The task is to pick, from 15 crystals that contain calcium, the one whose shear modulus is 93.0 GPa within 3.0 GPa. We work through the candidates one by one, using MACE-MPA-0 in MACE.

Before we start, it helps to look at the formation energy of each candidate, which is known from earlier calculations.

```
candidate            formation energy (eV/atom)
Ca2MgGe2Pb (P-4m2)                       -0.251
CaTaFe4 (F-43m)                           0.139
CaAl8InCo2 (Cmmm)                        -0.287
SrCaNb2O6 (P4/mmm)                       -2.859
CaZrPI (R3m)                             -1.103
CaSO3 (Pnma)                             -2.286
Ca2TiGeO6 (R3)                           -2.823
CaZnO2 (P3m1)                            -2.194
CaTi2SnO6 (Fm-3m)                        -2.791
CaMgSnPBr3 (Pmmm)                        -1.139
CaTiSeO2 (P3m1)                          -2.517
Ca3Li3SbAsP (P-6)                        -0.982
CaLaTi2O6 (Fm-3m)                        -3.312
SrCa2BiP (P4/mmm)                        -0.905
Ca2Li2Mg2O5 (P-3m1)                      -2.627
```

Earlier results for crystals that contain calcium show that those with a higher formation energy mostly have a lower shear modulus. We can use this to guide our choice. Our first calculation is for Ca3Li3SbAsP, with a result of 32.2 GPa. The result is below the target. Following the rule of thumb, we move to a lower formation energy and choose CaLaTi2O6 (-3.312 eV/atom), which gives 94.2 GPa. This crystal matches the target closely enough, and the search is complete.